Calculations with HSE06@PBE in GPAW 26.7.0 are used to search 13 films with (110) faces for one with an electron affinity of 1.325 eV, within 0.100 eV. Only one candidate is calculated at a time. Before the values were computed, the structures were relaxed with r2SCAN.

For each candidate, the band gap has been calculated previously. These values are collected in the table.

| candidate | crystal structure | film | band gap (eV) |
|---|---|---|---|
| Si3Ge(110) | Cmcm | 19.0 Å, H-capped | 1.3 |
| SnO2(110) | rutile | 13.5 Å | 2.4 |
| Na3Sb(110) | Fm-3m | 10.7 Å | 0.8 |
| Cs2IBr(110) | P4/mmm | 9.3 Å | 4.5 |
| LiF(110) | rock salt | 10.1 Å | 8.0 |
| SrCl2(110) | fluorite | 7.3 Å | 5.6 |
| MgPb2Te2Se(110) | I4mm | 9.4 Å | 1.2 |
| BN(110) | zinc blende | 11.5 Å | 4.0 |
| Cs2SnCl6(110) | Fm-3m | 11.0 Å | 4.1 |
| BeSiAs2(110) | I-42d | 7.5 Å | 1.2 |
| GaP(110) | zinc blende | 13.6 Å | 1.6 |
| Rb2SiF6(110) | Fm-3m | 5.9 Å | 8.6 |
| ZnSe(110) | zinc blende | 6.0 Å | 2.9 |

For films with (110) faces, earlier results indicate that the electron affinity is mostly smaller where the band gap is larger. This trend is used in choosing the next candidate.

The first candidate is LiF(110), and its electron affinity is found to be 0.910 eV. The value lies below the target. A candidate with a smaller band gap is therefore needed, and SrCl2(110), with 5.6 eV, is calculated, giving 1.367 eV. This crystal is therefore the one sought, and the search is ended.